### A search among crystals of space group Cm for a chosen minimum optical phonon frequency

Calculations with PET-OMAD-S in UPET 0.3.1 were made, one candidate at a time, to find which of 13 crystals of space group Cm reached a minimum optical phonon frequency of 32.21 cm⁻¹, within 4.00 cm⁻¹.

Earlier calculations had provided the volume per atom for every candidate. These values are given in the following table.

| candidate | volume per atom (Å³) |
|---|---|
| Si4GeSn | 22.5 |
| AlGaPN | 15.0 |
| ZrNbV4 | 15.3 |
| Zr2SiGe3N8 | 11.0 |
| TaNb3Bi2As2 | 19.8 |
| Na2ZnSnSe3S | 24.9 |
| Al4Ga2Sb3As3 | 25.7 |
| Al2In4Sb2AsP3 | 26.6 |
| Zr2HfN3 | 11.6 |
| Al2In4PN5 | 15.0 |
| Zr2WMoN4 | 10.9 |
| Si2Ge3Pb | 24.2 |
| HfTaC2 | 11.5 |

Among crystals of space group Cm, earlier results had shown that a larger volume per atom was mostly accompanied by a lower minimum optical phonon frequency. I used this to choose the next candidate.

For the first candidate, Si4GeSn, the calculation gave a minimum optical phonon frequency of 72.90 cm⁻¹. This was too high, so a crystal with a larger volume per atom was tried next: Al2In4Sb2AsP3, with a volume per atom of 26.6 Å³. It gave 32.79 cm⁻¹. It was thus the crystal the search had aimed at, and no further candidates were examined.